Screening crystals that contain silicon for a target minimum direct gap

Among 14 crystals that contain silicon, the aim is a minimum direct gap of 4.3 eV (tolerance 0.2 eV). Candidates are calculated one by one using HSE06@PBE in GPAW 26.7.0. Prior relaxation of the structures used r2SCAN.

For all candidates, the mean atomic mass is available beforehand:

```
candidate   structure  mean atomic mass (u)
ZrSiO4             P2                  30.6
CdSiGeSnO7         P1                  40.3
Hf2Si3C5         P3m1                  50.1
Si10GeSn           Cm                  39.3
BeSiN2          I-42d                  16.3
Zn2SiH2O5        Imm2                  24.1
Si2SnO6          C222                  30.1
Si9Ge             I-4                  32.5
SiGe2SnO8        Cmmm                  35.0
ZnSiAsP            Cc                  49.8
SiO2           P6_422                  20.0
Si7GeC8          P3m1                  22.8
Si2Sn            P3m1                  58.3
ZrSi2O6          C222                  27.0
```

The choice of the next candidate follows a trend seen in earlier results for crystals that contain silicon: a higher mean atomic mass mostly accompanies a smaller minimum direct gap.

1. Starting with BeSiN2, we obtain a minimum direct gap of 4.9 eV.
2. To lower the result, the search moves to a higher mean atomic mass with SiO2 (20.0 u), which gives 7.7 eV.
3. Contrary to the expected trend, SiO2 moves the result away from the target. The mean atomic mass is clearly not the whole story. Since the value lies above the target, we choose CdSiGeSnO7, a crystal with a higher mean atomic mass (40.3 u). It returns 4.4 eV.

No further candidates need to be examined, since this crystal meets the tolerance.